### Dependence of the mean nearest-neighbour distance of TaVO5 (Cmmm) on pressure

The pressure at which TaVO5 (Cmmm) attains a mean nearest-neighbour distance of 1.804 Å, within 0.001 Å, is sought through calculations with r2SCAN in the unnamed code. Results are available solely for 0, 1.5, 3, 4.5 and 6 GPa.

The first run, at 0 GPa, gives 1.827 Å.

The value so far is too high. Since pressure usually brings the atoms closer together, the next run uses 3 GPa, which gives 1.815 Å.

A straight line through the last two runs reaches the target at about 5.7 GPa, and the nearest available setting, 6 GPa, gives 1.804 Å.

This meets the target within the tolerance and concludes the search.